### Finding the pressure at which KLiSn4Cl10 (I422) has the desired lattice parameter a

This search concerns KLiSn4Cl10 (I422): which pressure brings its lattice parameter a to 7.779 Å, within 0.020 Å? Each run is a calculation with PBEsol in CP2K. The runs are restricted to the settings 0, 1.5, 3 and 4.5 GPa. Intermediate values cannot be computed.

Starting at 0 GPa, the result is 7.822 Å. The value obtained is too high. Physically, pressure usually shortens the lattice parameters. The search accordingly proceeds to 3 GPa, with a result of 7.633 Å.

The target is bracketed by 0 GPa and 3 GPa. A run at 1.5 GPa, which lies between them, gives 7.706 Å. The settings 0 GPa and 1.5 GPa are adjacent, and the target, 7.779 Å, falls between their results. Neither lies within the tolerance, so the search ends without a match. The nearest result is that of 0 GPa, 7.822 Å. Linear interpolation places the target at about 0.6 GPa.